### Finding the pressure at which ReWSe2S2 (P-6m2) reaches a chosen mean nearest-neighbour distance

At what pressure does the mean nearest-neighbour distance of ReWSe2S2 (P-6m2) come to 2.4532 Å, within 0.0010 Å? Calculations with LDA in SIESTA will settle this. It is worth stating the constraint explicitly: the only settings available for runs are 0, 2, 4 and 6 GPa.

The first calculation is done at 0 GPa. It gives 2.4554 Å. The value so far is too high. Since pressure usually brings the atoms closer together, the next setting should lie on the side this indicates, and so we take 4 GPa, which gives 2.4451 Å. The runs at 0 GPa and 4 GPa fall on either side of the target. So 2 GPa is next, and it yields 2.4500 Å. No setting delivers a result within the tolerance. The target of 2.4532 Å is bracketed by the adjacent settings 0 GPa and 2 GPa, but neither one is close enough. We therefore report 0 GPa, with 2.4554 Å, as the nearest, and note that a linear estimate puts the target at about 0.8 GPa.